The study seeks the share of As replaced by Si at which Ga3AlAs4 (Amm2) has a maximum gap near the Fermi level of 0.837 eV, within 0.020 eV. We run r2SCAN+D3(BJ) in GPAW to find it. Before these calculations, we relax the crystal structures with PBE. Runs are available at 0, 6.25, 12.5 and 25 % and at no other setting.

The search begins at 0 %, which gives 0.884 eV.

With the first run at an end setting already too high, the search continues in the one direction left open. It tries 12.5 % and obtains 0.741 eV.

The linear estimate from the last two runs points to about 4.1 %, so we run at 6.25 %, the closest available setting. It yields 0.825 eV.

The result lies within the tolerance, which ends the search after three runs.